The question: at which strain along [0001] under uniaxial stress does the band gap of GaAs (wurtzite) reach 0.966 eV, within 0.010 eV? Calculations with r2SCAN in GPAW answer it. Only the settings -0.75, 0, +0.75 and +1.5 % are open to us.

The first run, at −0.75 %, gives 1.031 eV. The search starts at the edge of the range of settings. That first value is already too high. So every remaining candidate lies on one side. Next comes +0.75 %. The result is 0.882 eV. By a linear estimate, the target lies at about −0.10 %. The nearest setting available is 0 %, which yields 0.964 eV. The result is close enough to 0.966 eV. The search is complete after three runs.